For CdSiP2 (I-42d), we seek the strain along [110] under uniaxial stress that yields a volume per atom of 20.84 Å³ to within 0.01 Å³, by means of PBEsol calculations in the unnamed code. No settings other than -2.4, -1.6, -0.8 and 0 % were included in the calculations.

The first calculation, at 0 %, gives 20.91 Å³.

The present value is too high. Because stretching a crystal usually gives it more volume, the appropriate next setting is −1.6 %, and this yields 20.77 Å³.

A straight line through the last two runs reaches the target at approximately −0.80 %. The nearest available setting, −0.8 %, gives 20.84 Å³.

The result agrees with 20.84 Å³ to within the tolerance, so the search ends here, after three runs in total.